Finding the pressure that gives Ru (hcp) the Fermi velocity I want

The question is at which pressure the Fermi velocity of Ru (hcp) reaches 6.68 ×10⁵ m/s, within 0.01 ×10⁵ m/s, and AM05 calculations in Elk are used to find it. These calculations start from structures that had already been relaxed with PBEsol. Runs are only possible at 0, 2.5, 5, 7.5 and 10 GPa, so the answer has to come from one of those settings.

The search begins at 0 GPa, which gives 6.60 ×10⁵ m/s. The first run used the setting at the very end of the range, and its result was too low, so the search continued with the settings on the only side left, beginning with 5 GPa. It gave 6.71 ×10⁵ m/s.

Following a linear estimate based on the last two runs, the target lies near 3.6 GPa. The nearest available choice, 2.5 GPa, gives 6.66 ×10⁵ m/s. Since 2.5 GPa and 5 GPa are neighbours and their results fall on either side of 6.68 ×10⁵ m/s, there is no setting left between them to try. Neither is within the tolerance, so the best we can report is 2.5 GPa with 6.66 ×10⁵ m/s, along with a linear estimate of about 3.5 GPa for where the target would be reached.